A crystal with a set formation energy, sought among crystals of four elements

Which of 13 crystals of four elements has a formation energy of -2.1563 eV/atom, to within 0.1000 eV/atom? To answer this, the formation energy is calculated for one candidate at a time, with revPBE in SIESTA. For each candidate, the mean nearest-neighbour distance is already known from previous calculations. These values are collected below.

```json
[
  {"candidate": "GaCuAg5Sn (Pmm2)", "mean nearest-neighbour distance (Å)": 2.880},
  {"candidate": "Cd4Pb2TeS5 (P3m1)", "mean nearest-neighbour distance (Å)": 2.687},
  {"candidate": "BaCa2Ti3O9 (Cmmm)", "mean nearest-neighbour distance (Å)": 2.122},
  {"candidate": "TiAlCoPt (Pmmm)", "mean nearest-neighbour distance (Å)": 2.647},
  {"candidate": "Ba2ZrSnO6 (P4/mmm)", "mean nearest-neighbour distance (Å)": 2.290},
  {"candidate": "Ba2ZrRuO6 (Fm-3m)", "mean nearest-neighbour distance (Å)": 2.226},
  {"candidate": "ScAlIn2O4 (P-3m1)", "mean nearest-neighbour distance (Å)": 2.120},
  {"candidate": "In2Ni3Cu2Ag (Pmm2)", "mean nearest-neighbour distance (Å)": 2.630},
  {"candidate": "SrCuOF (P4/nmm)", "mean nearest-neighbour distance (Å)": 2.362},
  {"candidate": "CaLa2SnO6 (R-3)", "mean nearest-neighbour distance (Å)": 2.204},
  {"candidate": "GaIn2SbAs2 (Imm2)", "mean nearest-neighbour distance (Å)": 2.631},
  {"candidate": "LuTa2AlO8 (P2)", "mean nearest-neighbour distance (Å)": 1.956},
  {"candidate": "Zr2SnPbO6 (P4/mmm)", "mean nearest-neighbour distance (Å)": 2.271}
]
```

The choice is guided by earlier results for crystals of four elements, in which those with a larger mean nearest-neighbour distance mostly have a higher formation energy as well.

For the first candidate, GaCuAg5Sn, the formation energy comes out at 0.0173 eV/atom. Since the value exceeds the target, the next candidate should have a smaller mean nearest-neighbour distance. This is SrCuOF, at 2.362 Å, which yields -2.1222 eV/atom. This crystal is therefore the one we were looking for, and no further candidates need checking.